This report tracks a search: we vary the biaxial strain in the (110) plane for Ba2Hf3PbO9 (P4/mmm) until its in-plane stress reaches 2.34 GPa within 0.50 GPa, calculating with PBE in VASP. At present the workflow accepts just the settings -1.5, -0.75, +0.75 and +1.5 %.

At -0.75 %, the first calculation yields -2.47 GPa. The last run leaves the value too low. It is known that more stretching needs more tensile stress. Accordingly, the next run takes +1.5 %, giving 4.48 GPa. A straight line through the last two runs reaches the target at about +0.81 %. The nearest available setting is +0.75 %, and it gives 2.31 GPa. The result matches 2.34 GPa within the tolerance, and the search stops after three runs.